## How the lattice parameter a of YAl (CsCl type) depends on share of Y replaced by Ni

The target is a lattice parameter a of 3.601 Å for YAl (CsCl type), within 0.030 Å. I varied the share of Y replaced by Ni and calculated each setting with BEEF-vdW in VASP. At the moment the only settings I can compute are 0, 25, 75 and 100 %.

The first run, at 25 %, gives 3.491 Å. This is too low. I needed a second point to see the direction. At 75 % I get 3.136 Å. A straight line through the last two runs reaches the target at about 10 %. The nearest available setting is 0 %, which gives 3.597 Å. That result meets the target within the tolerance. No further runs are needed.

I have put every run in the table below, in order.

```
share replaced (%),a (Å)
25,3.491
75,3.136
0,3.597
```